Calculations with PBEsol in VASP 6.6.1 are used to locate the pressure at which Ga2AsP (P3m1) has a volume per atom of 20.57 Å³, within 0.05 Å³. Calculations are available only at 0, 1.5, 3 and 4.5 GPa.

Beginning at 0 GPa, the calculation returns 21.32 Å³. So far the value is too high. It is known that pressure lowers the volume per atom. The next run accordingly used 3 GPa and obtained 20.57 Å³. This meets the target 20.57 Å³ within the tolerance, and no further run is needed.